**Strain along [010] under uniaxial stress as a control on the transverse strain of GeSn3O8 (Immm)**

The aim here is to find the strain along [010] under uniaxial stress at which GeSn3O8 (Immm) attains a transverse strain of 0.333 %, to within 0.030 %. The transverse strain is computed with rigid-ion Morse in LAMMPS. Calculations are available only at the following settings: -1.5, -0.75, +0.75 and +1.5 %.

The first run, at -0.75 %, gives 0.166 %.

The current value is too low, and the physics offers a clear guide here: a crystal that is stretched in one direction usually shrinks across it. Following this, the search turns to -1.5 %, where the value is 0.337 %. The value falls within the tolerance, and the search stops here, having used two runs.